### Screening of crystals of space group Pmmm that contain platinum for a target degree of spin polarisation near the Fermi level

This section searches 11 crystals of space group Pmmm that contain platinum for a degree of spin polarisation near the Fermi level of 55.26 %, within 2.00 %. Calculations are done individually with GPAW 26.7.0, using PBEsol. Values of volume per atom for each candidate, from earlier calculations, are listed below.

| candidate | volume per atom (Å³) |
|---|---|
| Fe2Ni2CuPt3 | 12.81 |
| AlCoNiPt | 12.28 |
| MnNiPdPt | 13.29 |
| CoCu2Pt | 12.28 |
| FePdPt2 | 14.21 |
| CoNiCuPt | 12.01 |
| Mn2NiPt | 13.27 |
| FeCoPt2 | 13.27 |
| Ni2PdPt | 12.76 |
| MnFe2Ni2Pt3 | 12.90 |
| Mn2Zn4FePt | 13.07 |

Earlier results for crystals of space group Pmmm that contain platinum show that those with a larger volume per atom mostly have a lower degree of spin polarisation near the Fermi level. This guides the choice of candidates.

CoCu2Pt is calculated first and gives 71.15 %. Since the value is above the target, Ni2PdPt is chosen next for its larger volume per atom of 12.76 Å³. It yields 60.45 %. The linear estimate is a volume per atom of about 12.99 Å³. Among the candidates not yet calculated, Mn2Zn4FePt is closest with 13.07 Å³. It gives 50.52 %. Fitting a straight line to the last two points, the target corresponds to a volume per atom near 12.92 Å³. MnFe2Ni2Pt3, at 12.90 Å³, is the nearest candidate left and yields 31.65 %. Contrary to expectation, MnFe2Ni2Pt3 lies further from the target. Factors other than the volume per atom evidently matter, and the search goes on. Since the value is below the target, Fe2Ni2CuPt3 is chosen next for its smaller volume per atom of 12.81 Å³. It yields 55.18 %. This crystal is the one sought, and the search ends.